### Finding the strain along [100] under uniaxial stress that gives MgCr4FeO8 (Imm2) the wanted uniaxial stress

Task: find the strain along [100] under uniaxial stress at which the uniaxial stress of MgCr4FeO8 (Imm2) reaches 1.2 GPa, within 0.3 GPa. We answer this with PBE calculations in VASP. The available settings are -1.5, -0.75, +0.75 and +1.5 %. No other values can be used.

The search starts at +1.5 %, with a result of 2.9 GPa.

The current value is too high. Because more stretching needs more tensile stress, the next setting is +0.75 %. This run gives 1.4 GPa. The result is within the tolerance. The search is done.